The aim is to determine the share of Cd replaced by Zn for which CdTe (zinc blende) attains a lattice parameter a of 6.16 Å, within a tolerance of 0.02 Å. The calculations are carried out in GPAW with PBEsol. Calculations are available only at the following settings: 0, 25, 50, 75 and 100 %.

The first run, at 100 %, gives 6.06 Å. At the extreme setting used first, the value was too low. This leaves only the settings on one side to be tried. The run at 75 % gives 6.16 Å. The deviation from the target is within the tolerance, and the search stops here.